# The biaxial strain in the (100) plane required for a given band gap of Ca2SiO4 (Pnma)

This entry determines the biaxial strain in the (100) plane at which Ca2SiO4 (Pnma) attains a band gap of 4.246 eV, within a tolerance of 0.005 eV. The calculations use PBEsol and were run in VASP. It should be understood that results can be obtained solely at -2, -1, 0, +1 and +2 %.

The initial run is made at +2 %. It gives 4.159 eV. A value that is too low at the extreme setting used first confines the search to one side. Accordingly, the next run is made at +1 % and gives 4.195 eV. According to a straight line through the last two points, the target lies at about -0.4 %. Of the available settings, 0 % is nearest. It yields 4.225 eV. A linear estimate from the last two results places the target near -0.7 %. The run is therefore made at -1 %, the closest setting available, and yields 4.248 eV. This result agrees with the target of 4.246 eV within the tolerance, and the search ends after four runs.